## ZnCd5Te6 (P31m): finding the right biaxial strain in the (0001) plane for a target density

Goal for ZnCd5Te6 (P31m): find the biaxial strain in the (0001) plane at which its density reaches 5.77 g/cm³, within 0.01 g/cm³. We calculate this with Stillinger-Weber in LAMMPS 22 Jul 2025. The available settings are limited to -2, -1, 0, +1 and +2 %, and the answer must be sought among these.

First run at 0 %: 5.84 g/cm³. With the value too high and knowing that stretching a crystal usually lowers its density, we step over to +1 %. That run gives 5.77 g/cm³. That is within the tolerance, so the search stops here after two runs.